### What biaxial strain in the (0001) plane gives MoS2 (P6_3/mmc) the minimum direct gap we are after

We set out to find which biaxial strain in the (0001) plane gives MoS2 (P6_3/mmc) a minimum direct gap of 1.62 eV, within 0.01 eV, by calculating with PBE+D3(BJ) in the unnamed code. Any answer has to come from a short list, since runs are available at 0, +0.75, +1.5 and +2.25 % and nowhere in between.

At 0 %, the starting point, the result is 1.70 eV. The search began at an extreme setting, and the result came out too high. That leaves settings on one side only. Trying +0.75 % next gives 1.62 eV. That is within the tolerance, so the search stops here.